Among 10 crystals that contain sodium, find one with a formation energy of -1.860 eV/atom to within 0.070 eV/atom. Each candidate needs its own PBE calculation in VASP 6.6.1.

Below is the volume per atom for each candidate. These values come from earlier calculations.

```json
[
  {"candidate": "NaAlAsI", "structure": "Fmmm", "volume per atom (Å³)": 28.1},
  {"candidate": "NaLiSi4N6", "structure": "Cm", "volume per atom (Å³)": 10.4},
  {"candidate": "Na2TaNbAs4", "structure": "C2/m", "volume per atom (Å³)": 21.0},
  {"candidate": "Na2LiAsO4", "structure": "P-6m2", "volume per atom (Å³)": 12.1},
  {"candidate": "Na2NbZnO4", "structure": "P-6m2", "volume per atom (Å³)": 14.4},
  {"candidate": "RbNaHI", "structure": "P4mm", "volume per atom (Å³)": 35.1},
  {"candidate": "NaLaSn2O6", "structure": "I-42m", "volume per atom (Å³)": 13.3},
  {"candidate": "NaLiSc2F8", "structure": "P2/m", "volume per atom (Å³)": 12.1},
  {"candidate": "Na3SI", "structure": "Pm-3m", "volume per atom (Å³)": 30.1},
  {"candidate": "Na2P2Te3S3", "structure": "Cm", "volume per atom (Å³)": 30.6}
]
```

Earlier results for crystals that contain sodium show a pattern. Those with a larger volume per atom mostly have a higher formation energy. This guides our choice.

We begin with NaAlAsI. It gives -0.498 eV/atom. That is too high. So we pick a crystal with a smaller volume per atom: Na2NbZnO4, whose volume per atom is 14.4 Å³. It gives -1.812 eV/atom. That is the crystal we wanted. It took two runs.